This record addresses the following question: at which strain along [100] under uniaxial stress does the maximum zone-centre phonon frequency without LO shift of AlMo (Cmmm) reach 361.3 cm⁻¹, within 0.4 cm⁻¹? The answer is determined by calculations with r2SCAN in GPAW 26.7.0. The search is restricted to the computed settings, namely 0, +1.5, +3 and +4.5 %.

At 0 %, the initial calculation yields 368.0 cm⁻¹.

The search began at the end of the range of settings. That result exceeded the target, which leaves settings in only one direction. Accordingly, +3 % followed, with a result of 361.5 cm⁻¹. The target is reached at +3 %, where the result is 361.5 cm⁻¹, after two runs.